Using the chgnet package with CHGNet 0.3.0, a series of runs is made to locate the biaxial strain in the (0001) plane at which the volume per atom of Ta2NbO6 (P-3m1) matches 10.444 Å³ to within 0.010 Å³. Runs may be carried out at -2.4, -1.2, 0, +1.2 and +2.4 %, and at no other settings.

Starting at 0 % yields 10.570 Å³. The value so far is too high. Since stretching a crystal usually gives it more volume, the next setting lies on the side this indicates, and -2.4 % gives 10.447 Å³. This is within tolerance of the target, so the search ends here.